# Finding the biaxial strain in the (0001) plane that gives TaSiC2 (P3m1) a chosen mean nearest-neighbour distance

For TaSiC2 (P3m1), I searched for the biaxial strain in the (0001) plane that gives a mean nearest-neighbour distance of 1.9839 Å within 0.0007 Å, using calculations with PET-OMat-S in UPET. My calculations are limited to the settings 0, +1, +2 and +3 %.

My first run, at 0 %, gave 1.9707 Å. Because stretching a crystal usually moves its atoms apart, and my value was too low, I tried +2 % next and obtained 1.9804 Å.

A linear estimate from the last two runs put the target at about +2.7 %. I could not use that value exactly, so I ran +3 % instead and obtained 1.9841 Å. Because this result is within the tolerance of the target, I did not need any further runs.

All of the runs from this section are summarised below in the order they were made.

```
strain (%),mean nearest-neighbour distance (Å)
0,1.9707
2,1.9804
3,1.9841
```